The aim of this series of runs is to find the strain along [111] under uniaxial stress at which the minimum direct gap of SrSnO3 (cubic perovskite) reaches 3.20 eV, within 0.01 eV. Each run is a G0W0@PBE calculation in ABINIT. The calculations start from crystal structures that had previously been relaxed with PBE. Runs can be carried out at -2, -1, 0, +1 and +2 % and at no other settings.

The search begins at -1 %, where the result is 3.18 eV.
Being too low, this first value calls for a second run to find the direction. At 0 % the result is 3.15 eV.
Drawing a straight line through the two most recent results puts the target at about -1.7 %. The closest setting that can be used is -2 %, which gives 3.20 eV.
As this lies within the tolerance of the target, the search ended at this point.

For reference, the following table gives each of these runs in the sequence in which they were performed.

```
strain (%)  minimum direct gap (eV)
-1                             3.18
0                              3.15
-2                             3.20
```